Finding the pressure that gives NaCl (rock salt) a target band gap

The task is to find the pressure at which NaCl (rock salt) has a band gap of 6.320 eV, to within 0.040 eV. The band gap is calculated with revPBE in Elk 10.4.9. The structures used here come from an earlier relaxation with PBEsol. Runs are possible at 0, 2, 4, 6 and 8 GPa and at no other setting.

We start at 0 GPa. The result is 5.471 eV. Next comes 4 GPa, which gives 5.960 eV. It is chosen because the first run, made at the extreme setting, gave a value that was too low, so only settings on the opposite side are left to try. The direction was right, the step too short. A run at 8 GPa, further in the same direction, gives 6.328 eV. This is within the tolerance of the target, so the search ends here.

The table below lists every run described above, in the order in which it was made.

| pressure (GPa) | band gap (eV) |
|---|---|
| 0 | 5.471 |
| 4 | 5.960 |
| 8 | 6.328 |